Looking for the strain along [010] under uniaxial stress that puts the volume per atom of TaNb3V2C6 (C2/m) at 10.389 Å³ to within 0.006 Å³, using PBEsol calculations in the unnamed plane-wave code. The available settings are limited to -0.8, 0, +0.8 and +1.6 %, and the answer must be sought among these.

First run at 0 %: 10.302 Å³.

+1.6 % is the next setting to try, since the current value is too low and stretching a crystal usually gives it more volume. It comes out at 10.389 Å³.

+1.6 % does it, with 10.389 Å³. That is two runs in total.